The task is to find, among 10 crystals that contain nitrogen, one whose band gap is 1.4 eV to within 0.1 eV. Each candidate is calculated separately with LDA in CP2K. From earlier calculations we know the mean nearest-neighbour distance of each candidate. These values are collected below.

```
candidate  structure  mean nearest-neighbour distance (Å)
Ti2N2O        Cmc2_1                               1.8274
MgSiN2         I-42d                               1.8278
Al3InN4        P-43m                               1.9231
ScGaN2          R-3m                               2.1485
ScInN2           R3m                               2.0870
Sc2GaInN4         C2                               2.1735
LaAgNCl          R3m                               2.5624
YN         rock salt                               2.4083
ZrMoCN          P3m1                               2.2024
Zr2CN          P-3m1                               2.2878
```

Among crystals that contain nitrogen, a larger mean nearest-neighbour distance mostly goes with a smaller band gap, according to earlier results. We use this to choose the next candidate.

Our first choice is Sc2GaInN4, and its band gap is 1.2 eV. Too low. A smaller mean nearest-neighbour distance should help, so the next candidate is ScGaN2, with a mean nearest-neighbour distance of 2.1485 Å. It gives 1.4 eV. Since this result lies within the tolerance, this crystal is the one sought.